## Screening point defects in crystals that contain oxygen by defect formation energy

Which of 10 point defects in crystals that contain oxygen has a defect formation energy of 6.58 eV, within 0.30 eV? We calculate the defect formation energy for one candidate at a time, with PBE in VASP 6.6.1.

We start from the outward shift of the neighbours values of the candidates, which come from earlier calculations:

```
candidate,crystal structure,defect,mean outward shift of neighbours (Å)
SiGeSn2O8,C2/m,"O vacancy (next to 1 Ge, 1 Si and 1 Sn), cell of 35 atoms",-0.112
La2SnPbO6,R-3,"La vacancy, cell of 29 atoms",0.407
BaAl5O9,P6_3/mmc,"O vacancy (site 3 of 3), cell of 29 atoms",0.196
ScNbO4,Cmc2_1,"O vacancy (next to 1 Nb), cell of 23 atoms",0.187
AlGa2InO6,R3,"Al-on-In antisite, cell of 40 atoms",-0.177
TiSiO4,Cmmm,"Si vacancy, −2% biaxial strain in the (001) plane, cell of 23 atoms",0.234
Ba2LaNbO6,C2/m,"O vacancy (3-fold site), cell of 29 atoms",0.111
MgAlGaO4,R3m,"Ga vacancy, cell of 27 atoms",0.089
Zr3HfO8,I-42m,"O vacancy (next to 1 Hf and 1 Zr), cell of 23 atoms",-0.082
In2O3,Ia-3,"In vacancy (site 1 of 2), cell of 39 atoms",0.174
```

For point defects in crystals that contain oxygen, earlier results suggest that the defect formation energy is mostly higher when the outward shift of the neighbours is larger. We let this guide the search.

The calculation for the O vacancy in SiGeSn2O8, the first candidate, gives 3.57 eV. Since the value is too low, the next candidate has a larger outward shift of the neighbours: the Ga vacancy in MgAlGaO4 with 0.089 Å, giving 8.06 eV. Too high. We pick a crystal with a smaller outward shift of the neighbours, the O vacancy in Zr3HfO8 (-0.082 Å), and get 5.89 eV. The search ends here without a match. From the results so far and the search rule, the crystal we want should have an outward shift of the neighbours between -0.082 Å and 0.089 Å, but none of the untried candidates falls in that range. The closest result was that of the O vacancy in Zr3HfO8, at 5.89 eV.